### Screening crystals that contain selenium by isotopically pure lattice thermal conductivity at 300 K

The search covers 12 crystals that contain selenium, looking for an isotopically pure lattice thermal conductivity at 300 K of 7 W/(m K) give or take 1 W/(m K). Each candidate is calculated in turn, with PET-OMAD-S in UPET. The transverse speed of sound of every candidate is already known from earlier calculations. The values are these.

```
candidate   structure  transverse speed of sound (km/s)
GeSe              R3m                             2.149
ZnCdHgSe3        Imm2                             1.678
Zn3BeSe4        P-43m                             2.546
Zn6Te3Se2S       P3m1                             2.160
CaSe        rock salt                             2.874
Cd2HgSe3         P3m1                             1.479
Cd2HgSeS2        Imm2                             1.569
SiSe2           I-42d                             1.923
Zn2AlAgSe4      I-42m                             2.135
MgCd2Se3         P3m1                             1.659
KInSe2         I4/mcm                             1.632
RbLuSe2          R-3m                             2.034
```

Earlier results for crystals that contain selenium show that those with a higher transverse speed of sound mostly have a higher isotopically pure lattice thermal conductivity at 300 K. This guides the choice here, though the rule is drawn from crystals that contain selenium only. The first candidate is MgCd2Se3, with an isotopically pure lattice thermal conductivity at 300 K of 5 W/(m K). Since the value is too low, ZnCdHgSe3 is chosen for its higher transverse speed of sound of 1.678 km/s. Its result is 1 W/(m K). ZnCdHgSe3 does not follow the guide: its result is further off. Transverse speed of sound alone does not decide the matter, and the search continues. Since the value is too low, GeSe is chosen for its higher transverse speed of sound of 2.149 km/s. Its result is 4 W/(m K). A straight line through the last two results puts the target at a transverse speed of sound of about 2.620 km/s. Of those left, Zn3BeSe4 comes nearest (2.546 km/s) and gives 17 W/(m K). On a linear estimate the target needs a transverse speed of sound of about 2.241 km/s. Among the remaining candidates, Zn6Te3Se2S is closest at 2.160 km/s. Its result is 7 W/(m K). Having found the crystal that meets the target, the search stops after five runs.